### Selecting from crystals that contain arsenic a crystal with a wanted bulk modulus

Among 10 crystals that contain arsenic, we seek a bulk modulus of 31.1 GPa, within 2.0 GPa. Each trial is one PBE+D3(BJ) calculation in VASP.

Below, formation energy for each candidate, taken from earlier calculations.

| candidate | formation energy (eV/atom) |
|---|---|
| As3P (R-3m) | 0.0265 |
| MgZnAsCl (P3m1) | -0.6944 |
| As2Te2Se (R-3m) | -0.0702 |
| PtAs2 (P-3m1) | -0.1974 |
| NbAlAs2Br2 (Pm) | -0.4356 |
| InBAsN (P-6m2) | 0.5051 |
| TiAsCl (P3m1) | -0.9130 |
| Al2GaB3As3N3 (P-62m) | -0.0586 |
| Al2SbAs (P-4m2) | -0.2129 |
| SbAsI6 (R3) | -0.5935 |

Guide: in earlier results for crystals that contain arsenic, the bulk modulus is mostly higher where the formation energy is higher.

Candidate 1 is Al2GaB3As3N3, which gives 78.7 GPa.

To bring the value down, we choose a lower formation energy. MgZnAsCl has -0.6944 eV/atom and gives 30.1 GPa.

The search ends here: this crystal is the one sought, after two runs.